### Finding a target Fermi velocity among crystals of space group I4/mmm

This section describes a search among 9 crystals of space group I4/mmm for a Fermi velocity of 4.09 ×10⁵ m/s, allowing 0.20 ×10⁵ m/s. Candidates are calculated one at a time with LDA (VWN) in FLEUR. These calculations start from structures relaxed with PBE, not with the method used for the properties themselves.

As a guide, the following table lists the known mean atomic mass of each candidate.

\begin{tabular}{lr}
\hline
candidate & mean atomic mass (u) \\
\hline
Ag2Pt & 136.94 \\
WGe2 & 109.70 \\
Au2Pt & 196.34 \\
Cu2Pt & 107.39 \\
Ni2Pt & 104.16 \\
Cr2Al & 43.66 \\
Fe2Ni & 56.79 \\
TiH2 & 16.63 \\
Zr2Ag & 96.77 \\
\hline
\end{tabular}

Among crystals of space group I4/mmm, a higher mean atomic mass mostly goes with a higher Fermi velocity, as earlier results show. This tells us which candidates to try first. Starting with TiH2, we obtain a Fermi velocity of 2.21 ×10⁵ m/s. Since the value is too low, we choose Fe2Ni, which has a higher mean atomic mass of 56.79 u. The calculation yields 3.41 ×10⁵ m/s. From a straight line through the two latest results, the target should be near a mean atomic mass of 79.55 u. The nearest candidate left is Zr2Ag, at 96.77 u, with a result of 4.07 ×10⁵ m/s. This value lies within the tolerance of the target, so this crystal is the one we were looking for.